The aim was to find the biaxial strain in the (0001) plane at which HfTaVSe6 (P3m1) has a maximum atomic spin moment of 1.23 μB, to within 0.01 μB, using PBE+D3(BJ) calculations in GPAW. The available runs are restricted to -1.5, 0, +1.5 and +3 %, and intermediate settings were not computed.

A first calculation at 0 % yields 1.17 μB.

Since the value is too low and one run cannot tell which way to go, we checked +1.5 % as well and found 1.23 μB.

With this the target of 1.23 μB is met within the tolerance, and the search is complete.